Screening of crystals that contain tin for a target band gap

The question addressed is which of 13 crystals that contain tin has a band gap of 4.132 eV, within 0.100 eV. The band gap is calculated one candidate at a time with PBE in Quantum ESPRESSO. The crystal structures had been relaxed with PBEsol before these calculations were made.

Known values of the mean atomic mass are available for every candidate, as listed here.

| candidate | structure | mean atomic mass (u) |
|---|---|---|
| CdSnO3 | R-3 | 55.8 |
| SiSnC2 | P3m1 | 42.7 |
| Li8SnO6 | R-3 | 18.0 |
| Cu2SnBi | P-6m2 | 113.7 |
| ZrHfSnPb3O9 | Cm | 76.9 |
| Sn2PbSe3 | P-3m1 | 113.6 |
| SnGeSiC | Pmm2 | 57.9 |
| ZnSn2O5 | Cmcm | 47.8 |
| Ba2TiSnO6 | Fm-3m | 53.7 |
| SiSnC2 | P-4m2 | 42.7 |
| CaMoSnO6 | P312 | 39.0 |
| AuPdSn8 | C222 | 125.3 |
| Si3Sn | R3m | 50.7 |

For crystals that contain tin, it is known from earlier results that a higher mean atomic mass mostly goes with a smaller band gap. Candidates are chosen with this in mind.

A first calculation was made for Sn2PbSe3, giving 0.000 eV. Since the result was too low, Li8SnO6 was chosen next for its lower mean atomic mass of 18.0 u. A value of 4.111 eV was obtained. The result matches the target, 4.132 eV, and this crystal is accepted. The search is completed after two runs.